**Selecting from films that contain nitrogen by minimum direct gap**

Using PBE in Quantum ESPRESSO 7.5, the minimum direct gap is calculated candidate by candidate until one of the 13 films that contain nitrogen comes within 0.05 eV of 1.01 eV. For each candidate, the mean nearest-neighbour distance is already known from earlier calculations:

| candidate | crystal structure | film | mean nearest-neighbour distance (Å) |
|---|---|---|---|
| Si15P2N18(0001) | – | 7 Å, P at the surface | 1.72 |
| AlN(10-10) | P6_3/mmc | 11.5 Å | 1.90 |
| Ga2PN(11-20) | P3m1 | 7.1 Å | 2.02 |
| Ge2SiN4(010) | P2_1/m | 6.1 Å | 1.74 |
| ScIn2N3(100) | Cmc2_1 | 5.3 Å | 2.08 |
| BaCSNCl(010) | P2_1/m | 4.6 Å | 1.96 |
| GaAlN2(11-20) | P3m1 | 4.8 Å | 1.85 |
| Al2PN(11-20) | R3m | 6.9 Å | 1.98 |
| TaNO(001) | C2/m | 19.3 Å | 1.95 |
| Sc2AlN3(10-10) | P-3m1 | 8.1 Å | 2.01 |
| GaN(110) | zinc blende | 6.4 Å | 1.91 |
| ZnSiN2(11-20) | R3m | 6.2 Å | 1.76 |
| SiGeN2O(010) | Cc | 8.5 Å | 1.69 |

Guided by earlier results for films that contain nitrogen, the search assumes that a larger mean nearest-neighbour distance mostly means a smaller minimum direct gap.

First in line is TaNO(001), with a minimum direct gap of 1.88 eV.

With the result too high, ScIn2N3(100) follows, having a larger mean nearest-neighbour distance of 2.08 Å. It gives 1.01 eV.

The search ends here, since this crystal meets the target of 1.01 eV.